This section searches 10 films with (11-20) faces that contain selenium for an electron affinity of 4.08 eV ± 0.05 eV. Calculations use HSE06 in the unnamed code, one candidate at a time. Earlier calculations give the following band gap for each candidate.

\begin{tabular}{lrrr}
\hline
candidate & crystal structure & film & band gap (eV) \\
\hline
GaCdSbSe(11-20) & R3m & 6.5 Å & 1.525 \\
Pb5Te3Se2(11-20) & R-3m & 6.7 Å & 0.547 \\
Zn2Cd2SeS3(11-20) & R3m & 4.0 Å & 3.270 \\
Mg2Zn3TeSe4(11-20) & R3m & 6.2 Å & 3.048 \\
ScInSe2(11-20) & R3m & 3.8 Å & 2.659 \\
ZnAl4As4Se(11-20) & R3m & 6.0 Å & 1.040 \\
ZnSe(11-20) & R3m & 6.0 Å & 3.106 \\
Zn2BeTeSe2(11-20) & P3m1 & 9.9 Å & 2.863 \\
Zn4CdTeSe4(11-20) & R3m & 8.2 Å & 2.448 \\
InHgPSe(11-20) & R3m & 12.6 Å & 1.357 \\
\hline
\end{tabular}

The choice of the next candidate follows a trend seen in earlier results for films with (11-20) faces that contain selenium: a larger band gap mostly comes with a smaller electron affinity.

1. For Zn4CdTeSe4(11-20), the first candidate, the calculation gives 3.56 eV.
2. The result falls short of the target. The next choice, GaCdSbSe(11-20), has a smaller band gap of 1.525 eV and gives 4.00 eV.
3. Linear estimate from the last two results: band gap ≈ 1.357 eV. Nearest remaining candidate: InHgPSe(11-20) (1.357 eV), result 4.41 eV.

Status: no match. Expected band gap range, from the results so far and the search rule: 1.357 eV to 1.525 eV. Untried candidates in that range: none. Closest result: GaCdSbSe(11-20), with 4.00 eV.